The task is to find, among 10 crystals of space group Imm2, one whose band gap equals 0.856 eV within 0.050 eV. Calculations with LAK in VASP are done one candidate at a time. Before these calculations, all structures were relaxed with PBEsol.

Below, the candidates appear with their known mean atomic mass.

```
candidate    mean atomic mass (u)
Ga2In3Sb4As                 104.6
SiSn                         73.4
Al3SbP2                      44.1
GaIn4As3P2                   81.6
Mg2Hg3Se5                   104.5
SbAsTe2Se                   106.2
ZrHfSi2O8                    37.8
TaNbV2O8                     42.0
AlGa2Sb2As                   80.8
KLaSb                        99.9
```

Earlier results for crystals of space group Imm2 show a pattern. Those with a higher mean atomic mass mostly have a smaller band gap. This guides the choice of candidates. A first calculation, for SbAsTe2Se, gives a band gap of 0.000 eV. This is too low. The next candidate should have a lower mean atomic mass. We take AlGa2Sb2As, with a mean atomic mass of 80.8 u. It gives 0.880 eV. This crystal meets the requirement, and the search ends.